Finding the biaxial strain in its plane at which ZrHfSe2S2 (single layer) reaches a given band gap

We want to find the biaxial strain in its plane that brings the band gap of ZrHfSe2S2 (single layer) to 0.38 eV, with a tolerance of 0.02 eV, using PBEsol calculations in FLEUR. We start from structures that had already been relaxed with PBE. In this exercise the calculations can be carried out only at the settings -1, 0, +1 and +2 %, so the answer must be chosen from among these values.

A first calculation at 0 % yields 0.51 eV.

We are above the target and do not yet know the direction to move in, so we calculate at -1 % as well and get 0.38 eV. This is within the tolerance of the target, so the search ends here.